Using PET-OMAD-S in UPET 0.3.1, we go through 16 crystals of space group P4/mmm one at a time, looking for a longitudinal speed of sound of 3.35 km/s within 0.20 km/s. Each candidate's mean atomic mass is known in advance, and the table lists it.

| candidate | mean atomic mass (u) |
|---|---|
| GaInSe2 | 86 |
| Ta2Al5Ag | 76 |
| Hg2Pt | 199 |
| HfTi | 113 |
| ZrInN2 | 59 |
| WSO2 | 62 |
| HgSnSe2 | 119 |
| Ge4Se3S | 70 |
| ZrTaAl2 | 82 |
| Cd2Sn2TeSe3 | 103 |
| Ti2Ru3Mo | 82 |
| SrAg | 98 |
| Hf3TiN4 | 80 |
| LuYMg6 | 51 |
| TaMo3 | 117 |
| MgZnO2 | 30 |

Earlier results give a guide for crystals of space group P4/mmm: when the mean atomic mass is higher, the longitudinal speed of sound is mostly lower. The first candidate is Hf3TiN4, and its longitudinal speed of sound comes out as 6.13 km/s. Above the target, so we choose HgSnSe2, whose mean atomic mass of 119 u is higher, and obtain 3.32 km/s. So this is the crystal we wanted, and the search ends here.